Exercise: find the biaxial strain in the (0001) plane for which the minimum direct gap of LaAgSO (P3m1) equals 0.21 eV to within 0.01 eV. We use RPBE, as implemented in Quantum ESPRESSO. Before these calculations, all structures had been relaxed with PBE. The calculations are limited to the settings -1.6, -0.8, 0, +0.8 and +1.6 %.

Start with a run at -0.8 %. This gives 0.27 eV.

We are above the target. To find the direction, we make a second run at -1.6 %. It yields 0.21 eV. This lies within the tolerance, so we are done.